## Searching crystals that contain hafnium for a given formation energy

We seek, among 13 crystals that contain hafnium, one with a formation energy of -1.6135 eV/atom (tolerance 0.1000 eV/atom). Candidates are calculated one by one with MACE-MPA-0 in MACE 0.3.16. For reference, earlier calculations provide the mean nearest-neighbour distance of every candidate:

| candidate | mean nearest-neighbour distance (Å) |
|---|---|
| HfSi2SnO8 (I-4) | 1.74 |
| Zr3Hf2O10 (I4/mmm) | 2.21 |
| ZrHfTa2Nb2N6 (Cm) | 2.20 |
| HfSnS4 (P-4m2) | 2.50 |
| HfSiN2O (P2_1) | 1.75 |
| Hf4NbN5 (R-3m) | 2.24 |
| Zr3HfSe8 (I-42m) | 2.65 |
| HfCo3Si4 (Pm) | 2.35 |
| Hf5Si4N (R-3m) | 2.55 |
| HfTiO4 (P-42_1m) | 1.99 |
| Hf2TaC (Imm2) | 2.29 |
| HfTiSi2 (Pmc2_1) | 2.51 |
| HfW5CN5 (P3m1) | 2.19 |

We are guided by earlier results for crystals that contain hafnium: where the mean nearest-neighbour distance is larger, the formation energy is mostly higher as well.

1. The first candidate is HfCo3Si4. Its formation energy comes out at -0.4844 eV/atom.
2. Since the value exceeds the target, we choose a smaller mean nearest-neighbour distance: HfTiO4 (1.99 Å), which gives -3.4181 eV/atom.
3. A linear estimate from the last two results gives a mean nearest-neighbour distance of roughly 2.21 Å. The closest remaining candidate is Zr3Hf2O10, at 2.21 Å, which gives -3.5341 eV/atom.
4. Zr3Hf2O10 does not follow the rule of thumb: its result lies further from the target. Other factors besides the mean nearest-neighbour distance matter, and we continue. Since the value falls short of the target, we choose a larger mean nearest-neighbour distance: Hf2TaC (2.29 Å), which gives -0.1478 eV/atom.
5. From the last two results, a straight line places the target at about 2.26 Å in mean nearest-neighbour distance. We take Hf4NbN5 (2.24 Å) and obtain -1.6668 eV/atom.

This is the crystal we were looking for, so the search ends here.